## Selecting among crystals that contain zirconium by shear modulus

Among 9 crystals that contain zirconium, we want the one whose shear modulus lies within 5.00 GPa of 35.08 GPa. We calculate the shear modulus for one candidate at a time with PET-OMat-S, using UPET. Earlier calculations give the following values of formation energy for the candidates:

| candidate | formation energy (eV/atom) |
|---|---|
| ZrWSiN (R3m) | −0.4395 |
| Zr4HfTi2WN8 (I4/mmm) | −1.5415 |
| Zr6SiSnB (P-62m) | −0.5310 |
| ZrInCoAu (P4mm) | −0.2701 |
| Zr5TaSi2C4 (P-3m1) | −0.8258 |
| Zr3CN2 (P6_3/mmc) | −1.4325 |
| ZrZn3 (Cu3Au type) | −0.2648 |
| Zr2TaNbC2N2 (Pm) | −1.1330 |
| ZrNbH4 (R-3m) | −0.4134 |

We rely on a trend seen earlier for crystals that contain zirconium: where the formation energy is higher, the shear modulus is mostly lower. This helps decide which candidate comes next.

Starting with Zr4HfTi2WN8, we obtain 132.06 GPa.

Since the value is too high, the next choice is Zr6SiSnB, whose formation energy of −0.5310 eV/atom is higher. It yields 64.14 GPa.

Too high. We move to a crystal with a higher formation energy, namely ZrZn3 (−0.2648 eV/atom), which gives 37.62 GPa.

This crystal falls within the tolerance of the target, so the search ends with it.